The task is to find the share of Cl replaced by Br at which the maximum zone-centre vibration frequency of Mg4AsCl5 (P-62m) reaches 327.56 cm⁻¹, within 2.00 cm⁻¹. Each run is an LDA calculation in SIESTA 5.4.2. The set of permitted settings is limited to 0, 60, 80 and 100 %.

The initial run is made at 0 % and gives 373.12 cm⁻¹. With the first run at an end of the range and its value too high, only one direction is left to explore. The workflow continues with 60 %: 333.82 cm⁻¹. The direction was right, the step too small. Continuing to 80 % gives 333.74 cm⁻¹. The last step went the right way but not far enough. The next run goes further, to 100 %, and gives 327.91 cm⁻¹. This value is close enough to the target, and the search stops here.